Density of SrMoO3 (I4/mcm) as a function of pressure

Aim: to find the pressure at which the density of SrMoO3 (I4/mcm) reaches 6.48 g/cm³, within 0.02 g/cm³. Method: PBEsol calculations in the unnamed plane-wave code. No setting other than -2, -1, 0, 0.3, 0.7, 1.5, 3, 5, 7.5 and 10 GPa can be used in the runs.

Run 1, at 0 GPa, gives 6.24 g/cm³. At this stage the result is too low, and pressure raises the density. Setting 5 GPa is therefore run next. It gives 6.39 g/cm³. The last two runs, joined by a straight line, place the target at about 8.00 GPa. At 7.5 GPa, the nearest setting available, the result is 6.47 g/cm³. The result agrees with the target of 6.48 g/cm³ to within the tolerance, so the search is complete after three runs.